Which pressure brings the elastic constant C11 of LiH (rock salt) to 115.01 GPa, within 8.00 GPa? PBEsol calculations in VASP give the answer. Settings are limited to 0, 5, 10 and 20 GPa.

A first run at 0 GPa yields 92.23 GPa.

The opening run took the outermost setting and fell short of the target. This leaves a single direction open. Moving to 5 GPa gives 132.19 GPa.

No setting meets the target 115.01 GPa. The neighbouring settings 0 GPa and 5 GPa bracket it without either result falling within tolerance, and 5 GPa comes closest with 132.19 GPa. Linear interpolation between them puts the target near 2.9 GPa.